Picking one of the crystals that contain europium by its volume per atom

This search covers 9 crystals that contain europium. The aim is a volume per atom of 12.5 Å³, within 0.9 Å³, calculated with PBE+U in VASP, one crystal after another.

For guidance we list the known mean atomic mass of each candidate:

| candidate | structure | mean atomic mass (u) |
|---|---|---|
| EuZn4Cu | Cmmm | 79.5 |
| EuInPt | Pnma | 154.0 |
| EuIBr | Pnma | 119.6 |
| Eu2ErRh2Ge2 | Pbcm | 117.5 |
| Eu3Co11C4 | P6/mmm | 64.0 |
| Eu3RhB4 | Immm | 75.3 |
| Eu4I6O | P6_3mc | 125.9 |
| EuCdO2 | P6_322 | 74.1 |
| Eu2TmReC7 | Cmcm | 67.6 |

Among crystals that contain europium, a higher mean atomic mass mostly goes with a larger volume per atom, according to earlier results. The search uses this to pick candidates. Starting candidate Eu3RhB4. Result: 19.3 Å³. The result lies above the target. Next is Eu2TmReC7, whose mean atomic mass is lower (67.6 u), and it yields 12.5 Å³. That matches 12.5 Å³, and the search ends with this crystal after two runs.